We want the share of Te replaced by Se at which GeTe (R3m) has a lattice parameter c of 10.3470 Å. A deviation of up to 0.0300 Å is acceptable. The calculations use PBE in Quantum ESPRESSO. Runs are possible only at the settings 0, 25, 50, 75 and 100 %.

The first run is at 50 %. It gives 10.7331 Å. The result is above the target. To learn which way the value moves, we run at 0 %. This gives 10.9063 Å.

That step was in the wrong direction. We turn around and run at 75 %. It yields 10.5995 Å. The direction is correct. The step was too small, so we try 100 %. This gives 10.3406 Å. The result agrees with the target 10.3470 Å within the tolerance. We stop after four runs.